Calculations with PET-OMAD-S in UPET 0.3.1 were used to find the share of Zr replaced by Hf at which ZrC (rock salt) has a Debye temperature of 650.82 K, within 7.00 K. No setting other than 0, 25, 50, 75 and 100 % is accessible to the calculations.

The starting point was 100 %, which gave 502.74 K. Starting at the limit of the range, the first run gave too low a value. The remaining settings all lie on one side of it. Of these, 75 % comes next. Its run gives 523.42 K. A further step in the same direction, to 50 %, gave 552.20 K.

The direction was right, but the step too small. We therefore continued to 25 % and obtained 591.26 K. The last step went the right way but not far enough, so the next run was at 0 %, further on. It gave 647.53 K. This lies within the tolerance of the target value. No further runs are needed.